Which of 12 crystals of space group I-4 has a minimum direct gap of 2.9 eV, within 0.1 eV? We calculate the minimum direct gap with LDA in GPAW 26.7.0, one candidate after another. The following table shows the volume per atom of each candidate, taken from earlier calculations.

```
candidate   volume per atom (Å³)
Si5SnN8                    10.26
MgCdSi2P4                  20.34
LiIn2AgS4                  22.29
SrTiSnPbO6                 12.22
BPSe4                      21.42
LiAl2AgS4                  19.54
In2HgTe4                   32.89
Ga2CdTe4                   30.13
Ga2HgTe4                   30.12
MgCdSn2P4                  24.19
LiAlGeO4                   11.86
MgCdGe2P4                  21.50
```

Earlier results establish a rule that holds for crystals of space group I-4: as the volume per atom rises, the minimum direct gap mostly falls. This rule steers the search.

We calculate Ga2HgTe4 first and obtain 0.8 eV.

Since the result is too low, the next candidate has a smaller volume per atom. We choose LiAl2AgS4 (19.54 Å³) and obtain 2.9 eV.

This crystal meets the target of 2.9 eV, and the search stops.